**The pressure required for a chosen density in Mg2Si (antifluorite)**

Our task is to locate the pressure that brings the density of Mg2Si (antifluorite) to 2.218 g/cm³, within 0.007 g/cm³, by means of LDA calculations in GPAW. The search is restricted to the settings at which runs can be performed, namely 0, 1.5, 3 and 4.5 GPa.

The calculation at 0 GPa, our starting point, gives 2.077 g/cm³. As the value found so far is too low and pressure raises the density, the search continues with 3 GPa. The result at this setting is 2.175 g/cm³. A straight line through the last two runs reaches the target at about 4.3 GPa. The nearest available setting is 4.5 GPa, which gives 2.219 g/cm³. The result therefore meets the target within the tolerance. In total, three runs were needed.